# Screening of crystals of three elements by effective hole mass

The question addressed was which of 11 crystals of three elements would have an effective hole mass of 0.390 mₑ with a tolerance of 0.060 mₑ. Calculations with LDA in CP2K were performed on one candidate at a time. The calculations used structures that had previously been relaxed with PBE.

The following table records the band gap of the candidates, taken from calculations made earlier.

| candidate | structure | band gap (eV) |
|---|---|---|
| AlIn5P6 | Pm | 0.521 |
| TiMn3O6 | R3 | 0.378 |
| InCu7O4 | C2/m | 0.544 |
| MgSiO3 | C2/m | 4.315 |
| PbTiO3 | I4/m | 2.327 |
| MgZn4O5 | I-4m2 | 0.887 |
| Sc5In2N7 | R-3m | 0.666 |
| Ge5Te4S | Cm | 0.576 |
| Zn2As2O7 | C2/m | 1.601 |
| ScGa3O6 | R3 | 2.864 |
| Ga3InN4 | R3m | 0.455 |

Among crystals of three elements, a larger band gap had been found mostly to go with a larger effective hole mass in earlier results. The search made use of this trend.

The search began with AlIn5P6, which gave an effective hole mass of 0.116 mₑ. As the value fell short of the target, the next candidate was MgZn4O5, whose band gap was larger at 0.887 eV. The result was 0.523 mₑ. A linear estimate based on the last two results gave a band gap of about 0.767 eV. The candidate Sc5In2N7, with 0.666 eV, was closest and resulted in 0.397 mₑ. The crystal was therefore the one sought, and the search concluded.